Screening of crystals of space group P-3m1 for a target density

This section searches 12 crystals of space group P-3m1 for a density of 5.6 g/cm³ within 0.3 g/cm³, calculating one candidate at a time with MACE-MPA-0 in MACE 0.3.16. The candidates are listed below with their mean atomic mass, which is known beforehand.

```
candidate    mean atomic mass (u)
CoCu2Au3Sn6                   124
LuY2N3                         66
Al3NiRu2                       57
NiRuBi2                       144
HfTiTaN3                       75
TiCrS2                         41
MnFe2                          56
Sr3MgNb2O9                     41
AlIn2N3                        50
LuScAl2O6                      37
Zr2HfS6                        61
GaIn2Sb3                      111
```

The selection relies on a trend found earlier for crystals of space group P-3m1: a higher mean atomic mass mostly accompanies a higher density.

The first calculation, for AlIn2N3, yields a density of 7.2 g/cm³.

Too high a result calls for a lower mean atomic mass. The candidate LuScAl2O6, at 37 u, gives 5.6 g/cm³.

Since this crystal matches the target of 5.6 g/cm³, the search concludes with it.